Target minimum direct gap for Si2GeN4 (Pm) and the biaxial strain in the (001) plane that gets there

We want the biaxial strain in the (001) plane that brings the minimum direct gap of Si2GeN4 (Pm) to 5.23 eV, give or take 0.02 eV. Calculations with HSE06@PBE, run in GPAW, are used to find it. The geometries used here come from an earlier relaxation with PBEsol. We can run at -1.5, 0, +1.5 and +3 % and at no other settings.

We begin at 0 %, which gives 5.39 eV. The value is above the target. With only one point the direction is unknown, so we try -1.5 %, which gives 5.45 eV.

On a straight line through the last two results, the target would lie at about +4.0 %. The nearest setting to hand is +3 %. It gives 4.99 eV. Between 0 % and +3 % the value passes the target, so +1.5 % is tried next. Result: 5.23 eV. This meets the target of 5.23 eV to within the tolerance, and the search ends.

Summary of the runs, in chronological order:

```
strain (%)  minimum direct gap (eV)
0                              5.39
-1.5                           5.45
3                              4.99
1.5                            5.23
```